Among 12 crystals that contain scandium, one with a density of 9.27 g/cm³ (tolerance 0.10 g/cm³) is sought. Each candidate is calculated in turn with PET-OMAD-S in UPET. The mean atomic mass, already known, is listed for each candidate:

| candidate | mean atomic mass (u) |
|---|---|
| Sc3AlIn2N6 (C2/m) | 40 |
| ScPdSi (Pnma) | 60 |
| ScB2C2 (P4/mbm) | 18 |
| ScAl2As3 (P-6m2) | 54 |
| ScGeSbS4 (I-4m2) | 53 |
| Y2ScInN4 (Cm) | 49 |
| ScN (WC type) | 29 |
| ScHfN2 (P4/mmm) | 63 |
| Sc5AlN6 (P-6m2) | 28 |
| Sc3Ga2N5 (I4/mmm) | 34 |
| NaScSe2 (R-3m) | 56 |
| ScPO4 (I4_1/amd) | 23 |

For crystals that contain scandium, earlier results link a higher mean atomic mass mostly to a higher density. The next candidate is picked accordingly.

1. The first candidate is NaScSe2, with a density of 4.18 g/cm³.
2. Too low. Next is ScHfN2, whose mean atomic mass is higher (63 u). Result: 9.34 g/cm³.

This matches 9.27 g/cm³ within the tolerance, so this crystal is the one looked for.